Among 9 bismuth-doped crystals that contain tin, one with a change in volume per atom of 1.09 %, within 0.04 %, is sought. The change in volume per atom is calculated for one candidate after another with SevenNet-0 in SevenNet.

Earlier calculations give the following values of the distance to the site's neighbours for the candidates.

```
candidate	crystal structure	defect	mean distance to neighbours (Å)
Si6Ge7Sn	R3	Bi-doped, cell of 42 atoms	2.71
SiSn	P3m1	Bi-doped, cell of 24 atoms	2.71
InCo3SnS2	R-3m	Bi-doped, cell of 28 atoms	2.73
Sn3Te2S	P-3m1	Bi-doped, cell of 24 atoms	3.19
Si2Sn	I-4m2	Bi-doped, cell of 30 atoms	2.68
Nb3Sn	Pm-3n	Bi-doped, cell of 32 atoms	3.15
Sc2ZnSnO6	R3	Bi-doped, cell of 40 atoms	2.31
Si3Ge2SnC2	P3m1	Bi-doped, cell of 32 atoms	2.50
Ir5Sn7	I4mm	Bi-doped, cell of 36 atoms	2.80
```

Among bismuth-doped crystals that contain tin, a smaller change in volume per atom is mostly seen where the distance to the site's neighbours is larger, according to earlier results. This guides the selection.

The search starts with Bi-doped InCo3SnS2, giving 0.92 %.

This is too low, so a crystal with a smaller distance to the site's neighbours is taken next: Bi-doped Si2Sn, with 2.68 Å. It gives 1.09 %.

Bi-doped Si2Sn meets the target with 1.09 %, after two runs.